For NbMoCN (R3m), the aim was to find the pressure at which the lattice parameter a came to 3.076 Å, to within 0.003 Å. This was done by calculations with MACE-MPA-0, using MACE 0.3.16. Only the settings 0, 3, 6, 9 and 12 GPa were open to calculation.

The first run, at 0 GPa, gave 3.127 Å. Because pressure usually shortens the lattice parameters, and the value up to this point was too high, 3 GPa was taken as the next setting. It yielded 3.112 Å. By a linear estimate through the last two points, the target lay at about 10.2 GPa. At 9 GPa, the nearest setting that could be used, the result was 3.087 Å. A linear estimate from the last two runs placed the target near 11.6 GPa. The run was made at the nearest available setting, 12 GPa, and gave 3.075 Å. The result was therefore close enough to the target of 3.076 Å, and no further runs were made.